At what pressure does the volume per atom of GeSnO4 (P321) come to 19.4 Å³, within 0.1 Å³? I answered this with r2SCAN calculations in VASP. Because the available runs cover just 0, 0.5, 1 and 2 GPa, the question can only be answered to the resolution of these settings.

At 0 GPa, the first calculation gives 20.5 Å³. It is known that pressure lowers the volume per atom. As the result up to this point was too high, this pointed towards 0.5 GPa, which gave 20.2 Å³. A linear estimate based on the last two runs gives about 1.83 GPa. The nearest available setting is 2 GPa, and there the result is 19.4 Å³. This lies close enough to the target of 19.4 Å³, and the search was therefore stopped after three runs.